# Dependence of the formation energy of Zn2Ag (P6_3/mmc) on the share of Zn replaced by Mg and search for a target value

The aim is to identify the share of Zn replaced by Mg for which the formation energy of Zn2Ag (P6_3/mmc) equals 0.19 eV/atom to within 0.01 eV/atom. This is addressed by calculations with VASP 6.6.1 at the r2SCAN level. Only the settings 0, 25, 50, 75 and 100 % could be sampled in the runs.

Starting at 50 %, the calculation yields 0.01 eV/atom. As the value is too low and one run gives no indication of the direction to take, the calculation is repeated at 0 %, yielding -0.03 eV/atom.

The direction of the last step proved wrong. A calculation at 75 %, on the other side, gives 0.07 eV/atom. Although the last step was in the correct direction, it was too small. A run at 100 %, further along, yields 0.19 eV/atom. The target value, 0.19 eV/atom, is thus reached within the tolerance, and the search was stopped.

The runs are summarized below in chronological order.

```
share replaced (%)	formation energy (eV/atom)
50	0.01
0	-0.03
75	0.07
100	0.19
```